The goal was to identify which of 11 crystals that contain oxygen has a band gap of 7.8 eV to within 0.1 eV. For this purpose, the band gap was calculated with HSE06@PBE in GPAW, one candidate after another. Structural relaxation had been carried out separately with r2SCAN before the properties were computed.

Each candidate's mean atomic mass was known beforehand and is given in the table below.

```
candidate            mean atomic mass (u)
Mg2ZnCd3O6 (P2/m)                      46
BaLaAlO4 (I4mm)                        52
In2Ge2O7 (Fd-3m)                       44
CdAl2O4 (spinel)                       33
ZrSO (half-Heusler)                    46
HfSnPb2O6 (P4mm)                       81
BiIO (Pnma)                           117
NbAlPb2O6 (Amm2)                       63
LuAl4In3O12 (R3)                       41
HfSi2SnO8 (I-4)                        40
NaP3H2O9 (P-1)                         17
```

Earlier results for crystals that contain oxygen show that those with a higher mean atomic mass mostly have a smaller band gap, and this trend guided the choice among the candidates.

The first candidate, BaLaAlO4, gives a band gap of 4.6 eV. As the value lies below the target, the search continued with CdAl2O4, which has a lower mean atomic mass of 33 u and gives 4.4 eV. Unexpectedly in light of the rule of thumb, CdAl2O4 brings the value further from the target, implying that more than the mean atomic mass is involved. We then continued the search. As the value lies below the target, the search continued with NaP3H2O9, which has a lower mean atomic mass of 17 u and gives 7.8 eV. Its value matches the target of 7.8 eV within the tolerance, so this is the crystal that was sought.